### Determination of the pressure that gives In2CuPS2 (I-4m2) a specified lattice parameter c

The search concerns In2CuPS2 (I-4m2) and asks which pressure brings its lattice parameter c to 16.14 Å, within 0.02 Å. The answer is obtained from PBEsol calculations in VASP. Calculations are available only at 0, 1.5, 3, 4.5 and 6 GPa.

The first run, at 0 GPa, gives 16.59 Å. Pressure usually shortens the lattice parameters, as is known. As the value so far is too high, the search continues with 3 GPa, which produces 16.35 Å. A straight line through the last two runs reaches the target at about 5.6 GPa. The nearest available setting lies at 6 GPa, where the result is 16.14 Å. With this result inside the tolerance, the search is complete after three runs.